At which strain along [11-20] under uniaxial stress does the uniaxial stress of ZrSe2 (CdI2 type) come to -1.554 GPa, within 0.200 GPa? We answer this with PBE+D3(BJ) calculations in VASP. The available settings are -1.6, -0.8, +0.8 and +1.6 %. No others can be used.

A run at +0.8 % comes first. It returns 0.833 GPa. The value so far is too high. We know that more stretching needs more tensile stress. The next setting is therefore -1.6 %. It gives -1.690 GPa. This is within the tolerance. The search ends.